Here we search for the pressure that gives LuHfAlO5 (Amm2) a lattice parameter a of 10.443 Å, within 0.010 Å. Each run is a calculation with MACE-MPA-0 in MACE 0.3.16. The available settings are 0, 2, 4 and 6 GPa, and runs can only be done at these values.

The calculation at 0 GPa comes first and gives 10.571 Å.

Our result is too high, so we need to move the setting. We know that pressure usually shortens the lattice parameters. That points us to 2 GPa, which gives 10.515 Å.

A linear estimate based on the last two runs points to about 4.6 GPa. At 4 GPa, the nearest available setting, the result is 10.463 Å.

Since the last step helped but fell short, the next run goes further, to 6 GPa. It gives 10.415 Å.

Between 4 GPa and 6 GPa there are no other settings to try, and the target of 10.443 Å falls between their results. Neither result is within the tolerance, though. The best we have is 4 GPa, at 10.463 Å. A straight-line estimate puts the target at about 4.8 GPa.

For an overview, the following table collects all the runs in the order they were carried out.

| pressure (GPa) | a (Å) |
|---|---|
| 0 | 10.571 |
| 2 | 10.515 |
| 4 | 10.463 |
| 6 | 10.415 |